## The ionisation energy we want: a search through films that contain zinc

I search 15 films that contain zinc for an ionisation energy of 5.08 eV, within 0.10 eV. Each candidate gets its own AM05 calculation in SIESTA. The band gap of each candidate is known from earlier calculations and appears in the table below.

```
candidate         crystal structure                     film  band gap (eV)
ZnP2(001)                         –   14 Å, P at the surface          1.581
ZnO(10-10)                        –    8 Å, O at the surface          1.229
ZnCl2(110)                    I-42d                   10.3 Å          3.770
Ta2ZnO6(001)               P4_2/mnm                   18.3 Å          2.326
ZnCd2SeS2(11-20)               P3m1                    6.2 Å          2.046
Zn5TeSe2S2(100)               I-4m2                    4.0 Å          2.279
ZnHgS2(11-20)                   R3m                    5.9 Å          1.885
Zn3Cd2S5(11-20)                 R3m                    7.8 Å          2.436
BaZn2As2(101)                I4/mmm                    7.8 Å          0.722
ZnTe(11-20)                wurtzite                   12.8 Å          2.003
Zn3SbP5(001)                      –  14 Å, Sb at the surface          1.287
SrZnNF(100)                  P4/nmm                    7.3 Å          1.158
Zn3AsP5(001)                      –  14 Å, As at the surface          1.458
MgZnSe2(10-10)               P6_3mc                   10.8 Å          1.864
ZnSnSb2(110)                  I-42d                    4.4 Å          0.584
```

Earlier results for films that contain zinc show that those with a larger band gap mostly have a higher ionisation energy, and I use that to guide the choice.

The first candidate is ZnSnSb2(110), with an ionisation energy of 4.70 eV. Since the result lies below the target, I pick BaZn2As2(101), whose band gap is larger at 0.722 eV. It gives 4.29 eV. BaZn2As2(101) goes the wrong way, contrary to the rule of thumb. The band gap alone does not decide the result. Since the result lies below the target, I pick Zn3SbP5(001), whose band gap is larger at 1.287 eV. It gives 4.07 eV. The result for Zn3SbP5(001) moves away from the target, against the rule of thumb, so the band gap is not all that counts. Since the result lies below the target, I pick ZnTe(11-20), whose band gap is larger at 2.003 eV. It gives 5.18 eV. This lies within the tolerance, so the search ends with this crystal after four runs.